We calculate the effective hole mass of 10 crystals that contain zirconium one after another, with r2SCAN in VASP, until one lands within 0.1 mₑ of 1.3 mₑ. The minimum direct gap of each candidate is known from earlier calculations and appears below.

| candidate | structure | minimum direct gap (eV) |
|---|---|---|
| Sc2ZrS2N2 | P-6m2 | 1.10 |
| ZrSnSe2S2 | P-4 | 1.47 |
| ZrHfO4 | P2_12_12 | 4.93 |
| ZrTiO4 | Pmmm | 2.28 |
| Ca2ZrSnS6 | P2_1/c | 1.01 |
| ZrPbN2 | P4/nmm | 0.99 |
| ZrO2 | rutile | 4.10 |
| Zr2SN2 | P-3m1 | 1.96 |
| Sr4ZrTi3O12 | Pmmm | 2.57 |
| KLaZrHfO6 | I-4 | 4.38 |

Among crystals that contain zirconium, earlier results show that a larger minimum direct gap mostly goes with a larger effective hole mass. This guides the choice.

The search begins with ZrPbN2, whose effective hole mass is 0.3 mₑ.

That is too low, so the next candidate has a larger minimum direct gap: Sr4ZrTi3O12, at 2.57 eV. It gives 1.3 mₑ.

The target is met by Sr4ZrTi3O12, at 1.3 mₑ.